Candidates: 11 sheets that contain bismuth. Target band gap: 0.89 eV, within 0.05 eV. Method: RPBE+D3 in VASP 6.6.1, one candidate at a time. The mean nearest-neighbour distance of every candidate is known from earlier calculations. It is listed below.

```
candidate                               form  mean nearest-neighbour distance (Å)
Bi2Sb2Te3Se2S                   single layer                                 2.88
Bi2Sb2Te3S3                     single layer                                 2.83
InBiTe3                         single layer                                 3.04
Bi2Te3         parallel, Te over a deeper Te                                 3.12
BiSbTe2S                        single layer                                 3.00
BiSbTeSe2                       single layer                                 2.92
Bi2Sb2Te3Se3                    single layer                                 2.93
LiBiCl4                         single layer                                 2.71
Bi2Sb2Te3SeS2                   single layer                                 2.84
AgBiCl4                         single layer                                 2.76
BiSbTe3                         single layer                                 3.08
```

For sheets that contain bismuth, mean nearest-neighbour distance and band gap tend to move in opposite directions. Earlier results show a larger mean nearest-neighbour distance mostly paired with a smaller band gap. This steers the choice. Candidate one is LiBiCl4. Result: 2.99 eV. The value lies above the target. A candidate with a larger mean nearest-neighbour distance is needed. InBiTe3, at 3.04 Å, gives 0.60 eV. Linear estimate for the mean nearest-neighbour distance: about 3.00 Å. Nearest remaining candidate: BiSbTe2S, at 3.00 Å. Result: 0.86 eV. This is the crystal that was looked for. The search took three runs.